# Finding the biaxial strain in the (0001) plane that gives Fe2S3 (R-3c) a chosen volume per atom

We want the volume per atom of Fe2S3 (R-3c) to come to 13.90 Å³, within 0.02 Å³, and ask which biaxial strain in the (0001) plane achieves this. The answer comes from PBE calculations in VASP. We can carry out runs at -0.8, 0, +0.8 and +1.6 % and at no other settings.

Starting at +1.6 %, we find 14.01 Å³.
So far the value is too high. Physics gives a clear hint here: stretching a crystal usually gives it more volume. Following that hint, we move to 0 % and obtain 13.76 Å³.
A straight line through the last two runs reaches the target at about +0.90 %. The nearest setting available is +0.8 %, which gives 13.89 Å³.
The search is finished, since this value is close enough to 13.90 Å³. It took three runs.